### Looking for the biaxial strain in the (10-10) plane that gives Ti4WC5 (R-3m) the wanted density

Task: tune the biaxial strain in the (10-10) plane until Ti4WC5 (R-3m) has a density of 7.187 g/cm³, within 0.010 g/cm³. All runs are PET-OMAD-S in UPET 0.3.1. The available settings are limited to 0, +1, +2 and +3 %, and the answer must be sought among these.

Starting point 0 %, result 7.277 g/cm³. The value so far is too high. Since stretching a crystal usually lowers its density, the next run uses +2 %, which gives 7.089 g/cm³. The linear estimate says about +1.0 %. We ran the nearest available setting, +1 %, and got 7.184 g/cm³. That matches 7.187 g/cm³ within the tolerance. Search finished.